For TaCu3Se4 (P-43m), the share of Cu replaced by Ag giving a density of 6.20 g/cm³ within 0.03 g/cm³ is sought by calculation (PBEsol, Quantum ESPRESSO). Available settings for the runs: 0, 33.3, 66.7 and 100 %. No other values can be run.

Run 1, at 100 %, gives 5.98 g/cm³. The starting setting was the end of the available range, and its value was too low. The search can move in one direction only. Next: 33.3 %, giving 6.37 g/cm³.

The last two runs, joined by a straight line, put the target near 62 %. At 66.7 %, the nearest setting, the result is 6.20 g/cm³. That meets the target 6.20 g/cm³ within tolerance. Search stopped after three runs.